## Finding the biaxial strain in the (100) plane at which TiPdSi2 (Pmc2_1) reaches a target in-plane stress

The task is to bring the in-plane stress of TiPdSi2 (Pmc2_1) to -1.564 GPa, within 0.100 GPa, by changing the biaxial strain in the (100) plane. Each run is a PET-OMat-S calculation in UPET 0.3.1. Only a fixed set of settings can be used. These are -1, -0.5, +0.5 and +1 %.

The first run, at -0.5 %, gives -0.834 GPa. So far the result is too high. Because more stretching needs more tensile stress, the next setting is -1 %. It gives -1.593 GPa. The value matches -1.564 GPa within the tolerance, and no further run is needed. If we interpolate between the runs, we get -1.564 GPa exactly at about -0.981 %.